Identifying a crystal of suitable ionisation energy among films that contain magnesium

The task is to identify which of 9 films that contain magnesium reaches an ionisation energy of 5.128 eV within 0.050 eV. Calculations with PBEsol in Quantum ESPRESSO treat one candidate at a time. The table below lists the band gap of every candidate, taken from earlier calculations.

| candidate | crystal structure | film | band gap (eV) |
|---|---|---|---|
| MgTe(10-10) | wurtzite | 7.9 Å | 2.49 |
| Mg2TeSe(11-20) | – | 9 Å, Se at the surface | 2.64 |
| Mg2Zn3S5(11-20) | R3m | 3.9 Å | 3.07 |
| MgCd2C3N6(010) | C2/m | 5.2 Å | 2.27 |
| MgSiN2(100) | Pna2_1 | 10.6 Å | 2.22 |
| Mg2Sn(110) | antifluorite | 4.8 Å | 0.55 |
| Mg3ZnSe4(11-20) | R-3m | 7.6 Å | 1.26 |
| MgCdTe2(11-20) | P3m1 | 9.1 Å | 2.05 |
| Mg2ZnO3(010) | Immm | 8.5 Å | 2.52 |

Earlier results for films that contain magnesium show that those with a larger band gap mostly have a higher ionisation energy. This guides the choice of candidates.

First, MgTe(10-10) is calculated, giving an ionisation energy of 5.896 eV.

Too high a value calls for a smaller band gap, so MgCdTe2(11-20) (2.05 eV) follows. It gives 5.658 eV.

A straight line through the previous two results reaches the target at a band gap of about 1.07 eV. Calculating Mg3ZnSe4(11-20), the closest remaining candidate at 1.26 eV, gives 5.151 eV.

With this result the search for a crystal matching 5.128 eV is complete.